Which pressure gives the target lattice parameter a for La2AlGaO6 (R-3)

I searched for the pressure that gave La2AlGaO6 (R-3) a lattice parameter a of 5.449 Å within 0.009 Å, calculating each setting with PBE in VASP. I was limited to runs at 0, 5, 10, 15 and 20 GPa, so no intermediate settings were tried.

Starting at 0 GPa, I got 5.505 Å.

Since pressure usually shortens the lattice parameters and the current value was too high, the next run went to 5 GPa. That run gave 5.455 Å. Since that was close enough to 5.449 Å, no further runs were needed.